We have 10 crystals of three elements and want the one whose density is 6.7 g/cm³, within 0.3 g/cm³. Each candidate gets its own EAM calculation in LAMMPS 22 Jul 2025, one after another. We already know the mean atomic mass of all the candidates:

```
candidate,structure,mean atomic mass (u)
Ni12PdPt2,C2/m,80.1
Fe2Ag3Pd3,P4mm,94.3
CoNi2Pt,P2/m,92.8
Ni12Pd2Pt,C2/m,74.1
MgAuPd6,P4/mmm,107.5
Al6CuPt2,I4/mmm,68.4
TaW6Mo,R-3m,172.5
Ti2CoCu,P4/nmm,54.6
Fe3Co2Pt,P-3m1,80.1
CoCu2Pt2,R3m,115.2
```

So, going by earlier results for crystals of three elements, a higher mean atomic mass mostly means a higher density, and that is how the candidate is chosen. Beginning with CoNi2Pt, we get a density of 13.3 g/cm³. The value lies above the target. A crystal with a lower mean atomic mass should help, so Ti2CoCu (54.6 u) is next, giving 6.2 g/cm³. Drawing a straight line through the last two points, the target should sit near a mean atomic mass of 57.3 u. The closest remaining candidate is Al6CuPt2, at 68.4 u, which gives 6.7 g/cm³. With that result, close to 6.7 g/cm³, this crystal is the one the search was looking for.